Finding the strain along [110] under uniaxial stress that gives BeSe (zinc blende) a target volume per atom

Which strain along [110] under uniaxial stress gives BeSe (zinc blende) a volume per atom of 17.596 Å³, to within 0.020 Å³? Runs with PBE in ABINIT 10.8.3 settle the question. You can run the calculation only at -2.4, -1.2, 0, +1.2 and +2.4 %.

You start at 0 % and obtain 17.356 Å³. The current value is too low. From physics we know that stretching a crystal usually gives it more volume, so +1.2 % is the sensible next choice. It yields 17.480 Å³. A straight line through the last two runs reaches the target at about +2.3 %. The nearest available setting is +2.4 %, which gives 17.601 Å³. This lies within the tolerance, so the search stops.